At which share of V replaced by W does the lattice parameter a of VIr (Cmmm) come to 5.9615 Å, within 0.0400 Å? We run PET-OMat-S calculations in UPET to find out. We restrict the search to 0, 25, 50, 75 and 100 %, since the setup allows runs at these settings only.

At 0 %, the first calculation yields 5.8077 Å.

Because the first run starts at the end of the available range and falls short of the target, the search continues only on the remaining side. Setting 25 % follows and yields 5.9449 Å. That meets the tolerance, and the search for 5.9615 Å ends here.